I looked for the biaxial strain in the (010) plane that brings the density of W3MoSe8 (Pmm2) to 9.171 g/cm³, within 0.020 g/cm³, using GFN1-xTB in tblite 0.8.0. The calculations can only be done at -1.5, -0.75, 0, +0.75 and +1.5 %. Any answer has to come from that set.

First run: 0 %, giving 9.295 g/cm³. The current value is too high, and stretching a crystal usually lowers its density. That makes +1.5 % the sensible next step. It gave 9.057 g/cm³. A straight line through the last two runs hits the target at about +0.78 %. The nearest setting available is +0.75 %, which gives 9.175 g/cm³. This one is inside the tolerance, which ends the search.